# Searching among crystals that contain germanium for a chosen c-axis lattice thermal conductivity at 300 K

The search here runs through 11 crystals that contain germanium, looking for a c-axis lattice thermal conductivity at 300 K of 34.9 W/(m K) within 2.0 W/(m K). Each candidate is calculated in turn with PET-MAD-S 1.6, using UPET.

For every candidate, the mean atomic mass is known in advance, as follows.

| candidate | structure | mean atomic mass (u) |
|---|---|---|
| GeS2 | I-42d | 45.6 |
| Ge2SnN4 | R3m | 45.7 |
| Si3Ge3N8 | R-3m | 29.6 |
| Ge2SiN4 | R3m | 32.8 |
| CuGeAsTe | R3m | 84.7 |
| HfGe5N8 | R-3m | 46.7 |
| GeO2 | I4_1/amd | 34.9 |
| Si3Ge4Sn | R3m | 61.7 |
| SiGe | R-3m | 50.4 |
| Ge5SnN8 | R-3m | 42.4 |
| SiGe5N8 | R-3m | 35.9 |

Guided by earlier results for crystals that contain germanium, the search relies on the finding that those with a higher mean atomic mass mostly show a lower c-axis lattice thermal conductivity at 300 K.

Starting with GeS2, the calculation gives 9.7 W/(m K). Below the target, then. Next in line is Si3Ge3N8, chosen for its lower mean atomic mass of 29.6 u, and it gives 52.8 W/(m K). A straight line through the last two results puts the target at a mean atomic mass of about 36.2 u. Of the candidates left, SiGe5N8 comes nearest (35.9 u), and it gives 50.1 W/(m K). Since the value is above the target, Ge5SnN8 follows, its mean atomic mass of 42.4 u being higher. It returns 35.0 W/(m K). This crystal fits, and the search ends here.